Required pressure for a given lattice parameter a of GaCo (CsCl type)

This memo records a search for the pressure at which GaCo (CsCl type) reaches a lattice parameter a of 2.8558 Å, give or take 0.0040 Å. All runs use CHGNet 0.3.0 in the chgnet package. My runs are limited to 0, 5, 10, 15 and 20 GPa.

A first calculation at 0 GPa yields 2.8821 Å. The value so far is too high. Since pressure usually shortens the lattice parameters, I moved to 5 GPa, which gave 2.8552 Å. That meets the target within tolerance. I ended the search after two runs.